Finding the biaxial strain in the (0001) plane at which GaS (P6_3/mmc) reaches a target minimum direct gap

To answer at which biaxial strain in the (0001) plane the minimum direct gap of GaS (P6_3/mmc) reaches 2.927 eV within 0.080 eV, runs with G0W0@PBE in VASP are carried out. Structural relaxation had already been done with PBE+D3(BJ), and the calculations use those structures. Within this work, runs are possible at -1.5, 0, +1.5 and +3 % and at no other settings.

The first run, at 0 %, gives 2.769 eV. This is too low, and a single run does not show which way to go, so a second run is made at +1.5 %. It gives 2.373 eV. The direction of the last step was wrong, and −1.5 %, on the opposite side, is tried next. The result is 3.159 eV. No setting reaches the target. The neighbouring settings −1.5 % and 0 % give results on either side of 2.927 eV, but neither lies within the tolerance. The closer of the two is 0 %, with 2.769 eV. A straight line between the two results reaches the target at about −0.6 %.